# Searching crystals of space group P6/mmm for a chosen minimum optical phonon frequency

In this example, the question is which of 9 crystals of space group P6/mmm has a minimum optical phonon frequency of 105 cm⁻¹, within 20 cm⁻¹. We calculate the minimum optical phonon frequency for one candidate at a time, using PBEsol in CP2K 2026.2. Since the mean nearest-neighbour distance of each candidate was calculated earlier, we can list it right away:

| candidate | mean nearest-neighbour distance (Å) |
|---|---|
| TiB2 | 1.95 |
| SrGa2 | 2.80 |
| ZrB2 | 2.06 |
| ScB2 | 2.04 |
| LaHg2 | 3.06 |
| YAg2 | 2.88 |
| YSi2 | 2.59 |
| WB2 | 1.96 |
| HfB2 | 2.04 |

Among crystals of space group P6/mmm, those with a larger mean nearest-neighbour distance have mostly shown a lower minimum optical phonon frequency in earlier results. That rule guides the choice here. First on the list is WB2, which gives a minimum optical phonon frequency of 220 cm⁻¹. That is too high, so next is a crystal with a larger mean nearest-neighbour distance: ZrB2, at 2.06 Å. It gives 460 cm⁻¹. This time the rule of thumb did not hold: ZrB2 took us further from the target. Clearly the mean nearest-neighbour distance is not the only factor, so we go on. Because the result is too high, we choose YAg2, whose mean nearest-neighbour distance of 2.88 Å is larger. Its result is 68 cm⁻¹. A straight line through the last two results puts the target at a mean nearest-neighbour distance of about 2.80 Å. Among the crystals left, SrGa2 comes nearest (2.80 Å), and it gives 97 cm⁻¹. This crystal matches the target, which ends the search after four runs.